Which biaxial strain in the (001) plane gives VRuO4 (P2_1/c) a strain normal to the plane of -1.743 %? A result within 0.200 % counts as a hit. Runs are made with PBEsol in VASP 6.6.1. The calculations can be done only at -2, -1, +1 and +2 %.

The first setting tried is +1 %. It yields -0.893 %. Our value is too high. It is known that a crystal that is stretched in a plane usually gets thinner across it. This points to +2 % as the next setting. With +2 %, the value is -1.749 %. This result matches -1.743 % within the tolerance. So the search is complete.